Exercise: at which strain along [001] under uniaxial stress does the volume per atom of SiPb2Se4 (P2_1/c) reach 31.167 Å³, within 0.010 Å³? Calculations with MACE-MPA-0 in MACE answer this. The available settings are limited to 0, +1, +2 and +3 %.

A first run at 0 % yields 30.890 Å³.

Because stretching a crystal usually gives it more volume, a result that is too low calls for +1 % next. It gives 30.974 Å³.

The last two runs, joined by a straight line, meet the target at about +3.3 %. At +3 %, the nearest setting, the result is 31.168 Å³.

Answer: +3 %, which gives 31.168 Å³. Three runs were needed in all.

The runs are listed below in the order in which they were made.

```
strain (%),volume per atom (Å³)
0,30.890
1,30.974
3,31.168
```